The aim is to find which of 10 crystals that contain copper has a net spin moment per atom of 0.102 μB, within 0.020 μB. The net spin moment per atom is calculated for one candidate at a time with r2SCAN in GPAW 26.7.0. The candidates and their mean nearest-neighbour distances, taken from earlier calculations, are as follows.

| candidate | mean nearest-neighbour distance (Å) |
|---|---|
| AlCuRu (Imma) | 2.489 |
| Ta2CuO6 (Cmmm) | 1.948 |
| CuF (I4/mmm) | 2.158 |
| CoCuAgIr (P3m1) | 2.615 |
| MnInCu2 (Heusler) | 2.675 |
| CuH4Cl2O2 (C2/m) | 1.356 |
| CeZnCu (Imm2) | 2.735 |
| Ti2Cr2CuAgS8 (Imm2) | 2.361 |
| FeCu2H6 (Fm-3m) | 1.689 |
| CoCu2SnSe4 (I-42m) | 2.431 |

Earlier results for crystals that contain copper show that a larger mean nearest-neighbour distance mostly goes with a larger net spin moment per atom. This tendency guided the choice of candidates.

1. The search begins with CoCuAgIr, which gives 0.658 μB.
2. The value exceeds the target. The next candidate therefore has a smaller mean nearest-neighbour distance: FeCu2H6, at 1.689 Å, which gives 0.184 μB.
3. Since the result is too high, CuH4Cl2O2 is chosen next for its smaller mean nearest-neighbour distance of 1.356 Å. Its calculated value is 0.111 μB.

Its value lies within the tolerance, and it is thus the crystal sought.